Calculations at the PET-OMAD-S level with UPET 0.3.1 were used to find the pressure for which the Debye temperature of HfAlPd2 (Heusler) equals 215 K to within 2 K. The search is limited to the values 0, 4, 8 and 16 GPa, at which calculations can be performed.

At 0 GPa, a value of 200 K was obtained.

The first run was performed at an end of the range of settings and fell short of the target. The remaining candidates therefore lay on one side only, and the calculation was repeated with 4 GPa, giving 215 K.

The target of 215 K is thus met within the tolerance, and the search was concluded after two runs.